Target for Co3NiSi8 (I4/mmm): mean nearest-neighbour distance of 2.3134 Å, tolerance 0.0007 Å. The setting varied is biaxial strain in the (001) plane. Calculations use PBEsol in VASP 6.6.1. We can compute at 0, +0.75, +1.5 and +2.25 %, and at no setting in between.

The first calculation, at 0 %, returns 2.3003 Å. As stretching a crystal usually moves its atoms apart, a value that is too low calls for a step toward +1.5 %. That run gives 2.3089 Å.

The last two runs put the target at about +2.28 % on a straight line. The closest setting, +2.25 %, gives 2.3139 Å. This result is close enough to 2.3134 Å, and the search ends.

Runs so far, in the order they were carried out:

```
strain (%)	mean nearest-neighbour distance (Å)
0	2.3003
1.5	2.3089
2.25	2.3139
```